Which pressure gives WMoTe4 (P-6m2) the lattice parameter c we want

At what pressure does the lattice parameter c of WMoTe4 (P-6m2) come to 13.6083 Å (within 0.0300 Å)? To find out, we ran rev-vdW-DF2 calculations in Quantum ESPRESSO 7.5. Only a fixed set of settings is available for runs, namely 0, 1, 2, 3 and 4 GPa.

We start at 0 GPa and get 14.1110 Å. The value so far is too high. Since pressure usually shortens the lattice parameters, the next setting to try is 2 GPa, and it gives 13.7286 Å. A linear estimate from the last two runs gives about 2.6 GPa. The nearest setting we can use is 3 GPa, and it gives 13.6053 Å. This falls inside the tolerance, so the search is finished.